# The share of Al replaced by B at which AlN (wurtzite) reaches a chosen lattice parameter a

The question was at which share of Al replaced by B the lattice parameter a of AlN (wurtzite) comes to 2.72 Å, within 0.03 Å. I answered it by calculations with MACE-MPA-0+D3(BJ) in MACE. The calculations can only be carried out at 0, 33.3, 66.7, 83.3 and 100 %, so the answer is limited to these settings.

The calculation at 100 %, the first of the series, gave 2.53 Å. 83.3 % was tried next, because the first run, made at the end of the range of settings, gave a value that was too low and left candidates on one side only. It gave 2.63 Å. Drawing a straight line through the last two results, one arrives at about 68 %. The closest setting available is 66.7 %, and it gave 2.72 Å. With this result the target is met within the tolerance, after three runs.